The aim is to find, among 10 crystals of space group P2/m, a crystal whose shear modulus equals 30 GPa to within 2 GPa. Candidates are evaluated successively by PET-OMat-S calculations with UPET 0.3.1.

Earlier calculations provide the mean nearest-neighbour distance for every candidate, as summarised in the following table.

```
candidate     mean nearest-neighbour distance (Å)
In2NiAu                                     2.699
TiTaPt2Si4                                  2.531
Co2CuAgSn4                                  2.599
Cu2AgIr                                     2.675
HfTiCr2N4                                   2.110
Cu2AgRh                                     2.672
Mn4Fe3Pd3Pt2                                2.668
TiAl4Mo                                     2.665
Al5Ag                                       2.842
Fe2Ni8PdPt                                  2.497
```

Among crystals of space group P2/m, previous calculations indicate that a larger mean nearest-neighbour distance generally accompanies a lower shear modulus, and the selection is made accordingly.

The initial candidate, TiTaPt2Si4, returns a shear modulus of 72 GPa. This result is too high, so a crystal with a larger mean nearest-neighbour distance is chosen next: In2NiAu, with a mean nearest-neighbour distance of 2.699 Å. It gives 29 GPa. Accordingly, this is the crystal in question, and the search ends here.